At which strain along [0001] under uniaxial stress does the uniaxial stress of Al3GaIn2N6 (P31m) reach -6.3 GPa, within 0.7 GPa? Calculations with PBE in VASP are used to answer this. Calculations are available at -2.4, -1.2, +1.2 and +2.4 % and at no other settings.

The search opens with a run at +2.4 %, which gives 6.9 GPa.

With the current result too high, the next step follows from the fact that more stretching needs more tensile stress. That step is +1.2 %, and its value is 3.4 GPa.

Drawing a straight line through the two latest points, one expects the target at roughly -2.1 %. At -2.4 %, the nearest setting available, the calculation gives -6.7 GPa.

Here the result agrees with the target of -6.3 GPa to within the tolerance, and the search closes after three runs.